Adjustment of share of Zn replaced by Mg to meet a band gap specification for ZnO (rock salt)

The task is to locate the share of Zn replaced by Mg at which ZnO (rock salt) reaches a band gap of 1.09 eV, with a tolerance of 0.09 eV. Calculations were done with PBEsol in SIESTA 5.4.2. Runs are available only at 0, 25, 50, 75 and 100 %.

Starting at 75 % yields 2.29 eV. That is too high, and one run does not show which way to go. A second run at 50 % gives 1.66 eV. On a linear estimate the target lies at about 27 %. Running at the nearest available setting, 25 %, yields 1.26 eV.

The last step went the right way but not far enough, so 0 %, further on, is next. It gives 1.04 eV. The result meets the target (1.09 eV) within tolerance. Search complete. Between the runs, interpolation puts exactly 1.09 eV at about 5.7 %.